## Locating a target transverse speed of sound among crystals of two elements

Which of 14 crystals of two elements has a transverse speed of sound of 5.9 km/s, within 0.1 km/s, was determined by calculating the transverse speed of sound of the candidates one by one with PBEsol in SIESTA.

The following table lists the candidates together with their volume per atom, taken from earlier calculations.

```json
[
  {"candidate": "SnC", "structure": "zinc blende", "volume per atom (Å³)": 16.3},
  {"candidate": "AlN", "structure": "P6_3/mmc", "volume per atom (Å³)": 9.8},
  {"candidate": "Al3Ag", "structure": "I4/mmm", "volume per atom (Å³)": 16.5},
  {"candidate": "Ag2I3", "structure": "R-3c", "volume per atom (Å³)": 31.0},
  {"candidate": "KH", "structure": "rock salt", "volume per atom (Å³)": 22.0},
  {"candidate": "Al3Cu", "structure": "P4/mmm", "volume per atom (Å³)": 14.6},
  {"candidate": "LiAg7", "structure": "Fm-3m", "volume per atom (Å³)": 16.4},
  {"candidate": "ZrO2", "structure": "P4_2/nmc", "volume per atom (Å³)": 11.1},
  {"candidate": "GaSb", "structure": "wurtzite", "volume per atom (Å³)": 29.1},
  {"candidate": "Si5Pb", "structure": "P3m1", "volume per atom (Å³)": 23.1},
  {"candidate": "GaPt3", "structure": "Cu3Au type", "volume per atom (Å³)": 14.8},
  {"candidate": "GaN", "structure": "wurtzite", "volume per atom (Å³)": 11.5},
  {"candidate": "ScPt3", "structure": "Cu3Au type", "volume per atom (Å³)": 15.4},
  {"candidate": "NbZn3", "structure": "Cu3Au type", "volume per atom (Å³)": 14.4}
]
```

For crystals of two elements, earlier results indicate that the transverse speed of sound is mostly lower when the volume per atom is larger. This relation was applied in selecting the candidates. The first candidate was ScPt3, for which a transverse speed of sound of 2.5 km/s was obtained. A crystal with a smaller volume per atom was required, since the result was too low. For ZrO2, with 11.1 Å³, the calculation yielded 3.8 km/s. This result is too low, so a crystal with a smaller volume per atom was chosen next: AlN, whose volume per atom is 9.8 Å³. It gave 5.9 km/s. This crystal matches the target of 5.9 km/s within the tolerance and was accordingly taken as the result of the search.